Band gap of HfSeS (single layer) as a function of biaxial strain in its plane

The question is which biaxial strain in its plane brings the band gap of HfSeS (single layer) to 0.766 eV, with a tolerance of 0.020 eV. It is answered with WC calculations in FLEUR. Before the present calculations, each structure was relaxed with PBEsol. The available settings are limited to 0, +0.8, +1.6 and +2.4 %.

Starting at 0 %, the result is 0.670 eV. Starting from an extreme setting gave a value that is too low. That leaves settings on one side only, and the next run, with +0.8 %, gives 0.776 eV. This meets the target within the tolerance. The search ends after two runs.